Which of these 11 films that contain indium has a band gap of 1.673 eV, give or take 0.070 eV? We go through them one by one, computing the band gap with r2SCAN in the unnamed plane-wave code. The earlier calculations give us the mean nearest-neighbour distance of every candidate, as the table shows:

```
candidate           crystal structure                    film  mean nearest-neighbour distance (Å)
Y2GaInN4(11-20)                  R-3m                   5.0 Å                               2.1209
In2O3(0001)                      R-3c                   4.8 Å                               2.0261
Mg3ZnIn2(010)                   P-62m                  19.9 Å                               2.9626
In2SbP(110)                         –  8 Å, Sb at the surface                               2.5868
La2InNi2(100)                  P4/mbm                  15.0 Å                               2.6958
AlInP2(11-20)                     R3m                   4.0 Å                               2.3648
Al2GaIn2As5(11-20)                R3m                   6.2 Å                               2.4940
Ca2InN(001)                      Cmcm                  12.5 Å                               2.5020
La4InTe3(100)                  I4/mmm                   6.4 Å                               3.2202
Sc4AlInN6(010)                   C2/m                   9.4 Å                               2.0656
ScInCdO4(11-20)                   R3m                   5.2 Å                               2.0431
```

For films that contain indium, earlier results show that the mean nearest-neighbour distance and the band gap mostly move in opposite directions, with a larger mean nearest-neighbour distance going along with a smaller band gap, and that guides the search. The first calculation is for Y2GaInN4(11-20), and the result is 0.256 eV. We're below the target, so we pick In2O3(0001), whose mean nearest-neighbour distance of 2.0261 Å is smaller. That gives 1.662 eV. That matches the target of 1.673 eV, so this is the crystal the search was after.